This search looks for the pressure giving CsCrP2Se7 (C2) a lattice parameter b of 10.07 Å, with a tolerance of 0.01 Å. Each run is a PBE calculation in VASP. The set-up allows 0, 0.5, 1, 1.5 and 2 GPa only, so any answer has to come from one of these.

A first calculation at 0 GPa comes out at 10.30 Å. Current result too high. Physically, pressure usually shortens the lattice parameters. That points towards 0.5 GPa, which returns 10.20 Å. A straight line through the last two runs reaches the target at about 1.15 GPa. The nearest setting available is 1 GPa, which gives 10.10 Å. Right direction, too short a step. Moving on to 2 GPa gives 9.95 Å. Since the results at 1 GPa and 2 GPa bracket the target, we try 1.5 GPa, which lies between them, and get 10.03 Å. Search ends without a match. The target of 10.07 Å falls between the results for 1 GPa and 1.5 GPa, adjacent settings, and both miss by more than the tolerance. Best available: 1 GPa, giving 10.10 Å. Linear interpolation puts the target at roughly 1.21 GPa.